The question here is which of 13 tin vacancies has a defect formation energy of 4.7 eV, within 0.1 eV. The defect formation energy is calculated with r2SCAN+D3(BJ) in VASP 6.6.1, one candidate at a time. The table below lists the maximum shift of a host atom of each candidate, taken from earlier calculations.

```
candidate	crystal structure	defect	max. shift of a host atom (Å)
SnS2	CdI2 type	Sn vacancy, cell of 26 atoms	0.07
NbSnSe4	P-3m1	Sn vacancy, cell of 23 atoms	0.03
CdSn5O6	Pmm2	Sn vacancy (site 3 of 3), cell of 23 atoms	0.26
PtSnSe3S	P3m1	Sn vacancy, cell of 23 atoms	0.16
Sn2TeSe2S	Pm	Sn vacancy (next to 1 S, 3 Se and 2 Te), cell of 23 atoms	1.47
Sn4SeS7	Pm	Sn vacancy (site 3 of 4), cell of 23 atoms	1.30
SnSeS	P6_3mc	Sn vacancy, cell of 23 atoms	1.08
GeSnSe3S	P3m1	Sn vacancy, cell of 23 atoms	1.04
PtSnS4	P-3m1	Sn vacancy, cell of 23 atoms	1.01
MgSn3O4	Pmm2	Sn vacancy (site 1 of 2), cell of 31 atoms	0.25
ZrHfSnSe6	P3m1	Sn vacancy, cell of 35 atoms	0.09
TaSnSe4	P2/m	Sn vacancy, cell of 23 atoms	0.22
BaSnF4	P4/nmm	Sn vacancy, cell of 23 atoms	2.19
```

In earlier results for tin vacancies, the maximum shift of a host atom and the defect formation energy mostly move in opposite directions, those with a larger maximum shift of a host atom having a lower defect formation energy. We follow this trend in choosing.

1. For the Sn vacancy in TaSnSe4, the first candidate, the result is 1.8 eV.
2. That falls short, so a crystal with a smaller maximum shift of a host atom is next. For the Sn vacancy in SnS2, with a maximum shift of a host atom of 0.07 Å, we find 6.4 eV.
3. A straight line through the last two results puts the target at a maximum shift of a host atom of about 0.13 Å. Of the remaining candidates, the Sn vacancy in PtSnSe3S comes nearest with 0.16 Å, and it gives 4.7 eV.

This crystal is the one we were looking for, found after three runs.